# Pressure and the band gap of Ba3B2As4 (P2_12_12_1)

At which pressure does the band gap of Ba3B2As4 (P2_12_12_1) reach 0.9 eV, within 0.1 eV? This is answered by calculations with revPBE+D3(BJ) in CP2K. The crystal structures were relaxed beforehand with PBEsol. For this question, the available settings are 0, 2, 4, 6 and 8 GPa only.

Starting at 0 GPa, the calculation gives 1.4 eV. An extreme setting was used first, and the value it produced is above the target. Because no setting lies further out, the search proceeds inward to 4 GPa, which gives 0.9 eV. This meets the target of 0.9 eV within the tolerance. The search is complete.